Searching crystals of space group P6_3mc for a given mean nearest-neighbour distance

We want to find, among 13 crystals of space group P6_3mc, a crystal with a mean nearest-neighbour distance of 2.67 Å, allowing 0.04 Å either way. The mean nearest-neighbour distance is calculated one candidate after another with r2SCAN in VASP 6.6.1.

The mean atomic mass is already known for every candidate and is listed in the table below.

```
candidate  mean atomic mass (u)
LaTeF                      95.2
AlTlCO                     64.8
ZrSiC2                     35.8
In2BN3                     47.1
NaTlO                      81.1
Sc2BN3                     23.8
Cd2TeSe                   107.8
H4NF                        6.2
TiSiO4                     23.3
RuMoCN                     55.8
TaGaC2                     68.7
CrRuCN                     44.8
Cd4HgSe5                  104.5
```

The search is guided by a trend seen in earlier results for crystals of space group P6_3mc. In these, the ones with a higher mean atomic mass mostly have a larger mean nearest-neighbour distance as well. First we calculate ZrSiC2 and obtain a mean nearest-neighbour distance of 1.95 Å. Since the result is too low, we choose NaTlO, whose mean atomic mass of 81.1 u is higher. The calculation gives 2.35 Å. This is too low, so we turn to a crystal with a higher mean atomic mass: Cd4HgSe5, whose mean atomic mass is 104.5 u. It gives 2.66 Å. This is the crystal we were looking for, and it took three runs to find it.